# Finding the share of Al replaced by Ga that gives AlN (wurtzite) a wanted bulk modulus

Calculations with PBEsol in the unnamed code are used to determine the share of Al replaced by Ga at which the bulk modulus of AlN (wurtzite) comes to 191.3 GPa, within a tolerance of 0.6 GPa. The settings available for the runs are limited to 0, 33.3, 66.7, 83.3 and 100 %.

Starting at 0 %, we obtain 200.7 GPa. The first run already used a setting at one end of the available range, and its value came out too high. Only settings on one side of it are therefore left to try, so the search moves on to 33.3 %, which gives 197.0 GPa. Drawing a straight line through the two latest results, we expect the target near 85 %. We therefore run at 83.3 %, the closest setting available, and obtain 190.9 GPa. Since this is within the tolerance, no further runs are needed, and the search ends after three runs.